One candidate at a time, the longitudinal speed of sound of 12 crystals of space group I4/mmm that contain carbon is calculated with MACE-MPA-0 in MACE 0.3.16 until one comes to 6.88 km/s, within 0.08 km/s.

Previously calculated mean nearest-neighbour distance for each candidate:

```
candidate	mean nearest-neighbour distance (Å)
Hf4VC5	2.2148
Hf2Ta3C5	2.2410
HfTi2C3	2.1511
ZrHf2CN2	2.2618
TaV4C5	2.0490
Ti2Nb2C3N	2.1808
TiNb2CN2	2.1310
Nb2VCN2	2.0971
Ti2Nb2CN3	2.1506
Sc5MnAl2C2	2.3447
Zr2HfCN2	2.2707
Nb2MoCN2	2.1218
```

In earlier results for crystals of space group I4/mmm that contain carbon, the longitudinal speed of sound is mostly lower when the mean nearest-neighbour distance is larger. This is used to choose the next candidate.

Run 1 is TaV4C5. Its longitudinal speed of sound is 8.66 km/s.

The value is above the target, so Hf2Ta3C5 comes next. Its mean nearest-neighbour distance, 2.2410 Å, is larger, and its result is 6.84 km/s.

This crystal meets the criterion, so no further candidates are checked.